Task: find the strain along [100] under uniaxial stress at which Sn (I4/mmm) has a mean nearest-neighbour distance of 3.319 Å (tolerance 0.001 Å). Calculations are run with MACE-MPA-0 in MACE. Runs are possible only at the following settings: -3.6, -2.4, -1.2 and 0 %.

At 0 %, 3.299 Å is obtained. The first run was made at an end of the available range and gave a value that was too low, so only settings on one side remain. -1.2 % was run next and gave 3.308 Å. By a straight line through the two latest results, the target lies at about -2.7 %. The run at -2.4 %, nearest to it, gives 3.314 Å. The last two runs, joined by a straight line, put the target near -3.4 %. At -3.6 %, the nearest available setting, 3.319 Å is obtained. This meets the target of 3.319 Å within the tolerance. No further runs were made.